We search for the strain along [0001] under uniaxial stress that sets the band gap of AlGaInP3 (P3m1) to 1.088 eV within 0.004 eV. Each run uses PBE in CP2K 2026.2. The crystal structures were relaxed beforehand with PBEsol. Calculations are available only at 0, +0.8, +1.6 and +2.4 %.

We begin with +2.4 %, which gives 1.047 eV.

Starting from the end of the range gives a value that falls short of the target. All remaining settings lie on one side. The next choice is +1.6 %, giving 1.087 eV. The target, 1.088 eV, is thus met within the tolerance. In total the search took two runs.